You wanted to know what biaxial strain in the (110) plane brings the mean nearest-neighbour distance of Sr3HfTiO7 (I4mm) to 2.148 Å, give or take 0.001 Å. I ran PBEsol calculations in Quantum ESPRESSO to find out. We can run at 0, +0.75, +1.5 and +2.25 %, but not at anything in between or beyond those.

A first calculation at +1.5 % came out at 2.139 Å. So far the value had come out too low. As stretching a crystal usually moves its atoms apart, the sensible next step was +2.25 %, and that run gave 2.148 Å. That falls within the tolerance, so no further runs were needed.